# Which of the gallium-doped crystals has the wanted substitution energy?

Our aim was to find a candidate among 9 gallium-doped crystals with a substitution energy within 0.07 eV of 0.30 eV. The calculations were done one crystal at a time in the unnamed plane-wave code with PBE.

From earlier calculations we already know the change in volume per atom for every candidate. These values are shown here:

| candidate | crystal structure | defect | change in volume (%) |
|---|---|---|---|
| GeSn | R-3m | Ga-doped, cell of 28 atoms | -2.0 |
| CaSiGe | R3m | Ga-doped, cell of 36 atoms | 0.7 |
| Ta2SiGe | Imm2 | Ga-doped, cell of 32 atoms | 0.2 |
| GeSn2C | Cm | Ga-doped, cell of 36 atoms | -1.6 |
| SrHg | CsCl type | Ga-doped, cell of 32 atoms | -0.4 |
| Sr3LaSi8 | R32 | Ga-doped, cell of 24 atoms | 0.7 |
| V2Si3C5 | P3m1 | Ga-doped, cell of 40 atoms | 0.9 |
| CuAg11Sn4 | Fmm2 | Ga-doped, cell of 32 atoms | -1.2 |
| MgHfSi2O7 | C2 | Ga-doped, cell of 33 atoms | 1.8 |

Among gallium-doped crystals, earlier results show that a higher substitution energy is mostly found where the change in volume per atom is larger. This guided our choice.

First we calculated Ga-doped V2Si3C5: 1.57 eV. Since this is too high, the next candidate should have a smaller change in volume per atom. We chose Ga-doped Ta2SiGe (0.2 %) and got 0.32 eV. Since this is within the tolerance of the target, we can stop here.